At which biaxial strain in the (11-20) plane does the mean nearest-neighbour distance of GdS (rock salt) come to 2.676 Å, within 0.005 Å? Calculations with PBEsol in VASP 6.6.1 answer this. Runs are available only at the following settings: -3, -1.5, 0, +1.5 and +3 %.

The search starts at 0 %, which gives 2.761 Å. At this point the value is too high. We know that stretching a crystal usually moves its atoms apart. Following that, the next choice is -1.5 %, and the result is 2.719 Å. A linear estimate based on the last two runs suggests -3.0 %. Since -3 % is the nearest setting available, that is where the next run goes. It gives 2.678 Å. This is close enough to 2.676 Å, so no further runs are needed.